## Search of crystals that contain nickel for a wanted maximum atomic spin moment

The question is which of 13 crystals that contain nickel has a maximum atomic spin moment of 2.054 μB, within 0.100 μB. The maximum atomic spin moment is calculated with rSCAN in VASP, one candidate at a time.

Earlier calculations give the density of states near the Fermi level of every candidate, listed below.

| candidate | DOS within 0.2 eV of the Fermi level (states/eV per atom) |
|---|---|
| GdNi2B2C (I4/mmm) | 0.42 |
| Fe2CoNi (P4/mmm) | 0.99 |
| Fe3Co2Ni (P-3m1) | 1.14 |
| Ni3Pt (Cu3Au type) | 1.26 |
| InNi3 (Cu3Au type) | 0.73 |
| FeNi3 (Cu3Au type) | 0.60 |
| FeNi (P4/mmm) | 0.60 |
| CoNi2Sn (Heusler) | 1.48 |
| MnNi2Sb (Heusler) | 0.49 |
| Co3Ni3Pt2 (P-4m2) | 0.76 |
| MnNi (CsCl type) | 0.53 |
| CoNiW2 (P4/mmm) | 0.85 |
| CoNiRu2 (P4/mmm) | 0.91 |

The choice is guided by a trend seen in earlier results for crystals that contain nickel: a higher density of states near the Fermi level mostly goes with a smaller maximum atomic spin moment.

1. Starting with MnNi, the result is 3.833 μB.
2. That is too high, so a crystal with a higher density of states near the Fermi level comes next: CoNiRu2, whose density of states near the Fermi level is 0.91 states/eV per atom. It gives 2.040 μB.

With that, the search is over, since this crystal meets the target within tolerance.